Finding the pressure at which SnGeSiC (P3m1) reaches a set density

For SnGeSiC (P3m1), the density depends on the pressure. Runs with PBEsol in VASP find the pressure that gives 5.25 g/cm³, within 0.04 g/cm³. Runs are possible only at 0, 4, 8, 12 and 16 GPa.

The first run, at 8 GPa, gives 5.68 g/cm³. The value is too high. We know that pressure raises the density. So we move to 4 GPa. The result is 5.49 g/cm³. The last two runs define a straight line. It meets the target near -1.1 GPa. The closest setting is 0 GPa, which gives 5.26 g/cm³. This is within the tolerance. The search ends.